# Locating a wanted density among crystals of space group R-3m that contain fluorine

The aim is to identify, among 9 crystals of space group R-3m that contain fluorine, one with a density of 6.1 g/cm³ within 0.1 g/cm³, and to this end the candidates are calculated one at a time with optB88-vdW in SIESTA. Already known for each candidate is the mean atomic mass, which the following table lists.

```
candidate  mean atomic mass (u)
AgSbF4                    50.94
ScAgF4                    38.14
BaSrF4                    50.16
BaPbF6                    57.31
SrPbF4                    61.80
Sr2NF                     52.06
LuAgF4                    59.81
YAgF4                     45.46
SrCaF4                    33.95
```

The choice of candidates is guided by earlier results for crystals of space group R-3m that contain fluorine, in which the density is mostly higher where the mean atomic mass is higher.

The first crystal calculated is Sr2NF, which gives 4.6 g/cm³. With the value too low, the next choice is SrPbF4, which has a higher mean atomic mass of 61.80 u and gives 6.1 g/cm³. This crystal thus meets the target of 6.1 g/cm³, which concludes the search.